The question is which of 16 crystals of space group I4mm has a volume per atom of 19.3 Å³, within 0.8 Å³. Candidates were calculated one after another with PBEsol using GPAW. The following table gives the known mean atomic mass of every candidate.

| candidate | mean atomic mass (u) |
|---|---|
| VAlMo | 58 |
| SrZn3Ga | 71 |
| CoNiCu | 60 |
| MgRhGe3 | 69 |
| LuYCl5F | 58 |
| KNaMnF4 | 28 |
| BaBiSe2Br | 117 |
| TaSbS5 | 66 |
| HfSnPb2O6 | 81 |
| BaFe2AsP | 71 |
| In4Bi3P | 140 |
| KNaNiF4 | 28 |
| BaFe2BiP | 98 |
| BaNi2BiAs | 108 |
| BaFe2SbP | 80 |
| KNaMgF4 | 23 |

The selection was guided by earlier results for crystals of space group I4mm, in which a higher mean atomic mass is mostly accompanied by a larger volume per atom.

First, VAlMo was calculated, yielding a volume per atom of 14.6 Å³.

Too low a result led to the choice of a crystal with a higher mean atomic mass, namely BaFe2SbP (80 u), which yielded 20.0 Å³.

This crystal was therefore identified as the one sought, after two runs.